The search covers 12 crystals of three elements, and ends when a candidate with a band gap of 4.20 eV, within 0.10 eV, is found. Each LDA calculation is done in CP2K 2026.2. Previously calculated values of the formation energy are as follows for each candidate.

```
candidate            formation energy (eV/atom)
Ga4As3P (Pc)                             -0.350
CaGeO3 (R-3)                             -2.568
Mg2SeS (Cm)                              -1.302
Cd4TeSe3 (P3m1)                          -0.474
Ca2IBr3 (P-6m2)                          -2.081
Zn6Te5Se (P-4m2)                         -0.456
Zr5AlSn3 (P6_3/mcm)                      -0.676
Sc5InN6 (P-3m1)                          -1.993
BSbAs2 (P-3m1)                            0.275
ScAlN2 (I4_1/amd)                        -1.915
In2PN (P3m1)                             -0.030
Si8SnC (R3m)                              0.299
```

Among crystals of three elements, a higher formation energy has mostly gone with a smaller band gap in earlier results. The search uses this to pick the next candidate.

The first candidate is Ca2IBr3, with a band gap of 3.16 eV. This is too low, so a crystal with a lower formation energy is tried next: CaGeO3, whose formation energy is -2.568 eV/atom. It gives 4.16 eV. With this result the crystal sought has been found, and the search ends.